Finding a crystal with a given elastic constant C11 among crystals that contain cerium

Which of 11 crystals that contain cerium comes to an elastic constant C11 of 107 GPa, within 6 GPa, is found by calculating the candidates one after another with SevenNet-0 in SevenNet.

Earlier calculations already provide the formation energy of each candidate, as listed below.

| candidate | structure | formation energy (eV/atom) |
|---|---|---|
| SrCeO3 | P3m1 | -3.15 |
| CeZnCuO4 | I4mm | -1.87 |
| CeCdCuO4 | I4mm | -1.82 |
| Ce2YO3 | P-3m1 | -2.90 |
| Ce2YScO6 | P3m1 | -3.37 |
| LaCeCd3Pb3 | P-4m2 | -0.35 |
| CeLuSn6 | P4/mmm | -0.45 |
| Ce2InO2 | I4/mmm | -2.45 |
| Ce2ZrS6 | P-3m1 | -1.64 |
| Ce2TeS2 | P-3m1 | -1.85 |
| Ce2AsO2 | I4/mmm | -2.72 |

Previous results for crystals that contain cerium point to a pattern. Those with a higher formation energy tend to have a lower elastic constant C11, and this pattern steers the search.

The first candidate is CeZnCuO4, whose elastic constant C11 comes out at 217 GPa.

To bring the value down toward the target, we take LaCeCd3Pb3, with a higher formation energy of -0.35 eV/atom. Its result is 66 GPa.

Following a straight line through the latest pair of results gives a formation energy of about -0.76 eV/atom. At -0.45 eV/atom, CeLuSn6 is the closest candidate left, and it gives 73 GPa.

The result is below the target. Turning to a crystal with a lower formation energy, we pick Ce2ZrS6 (-1.64 eV/atom) and get 109 GPa.

The value now falls within the accepted range around the target, so this is the crystal the search was after.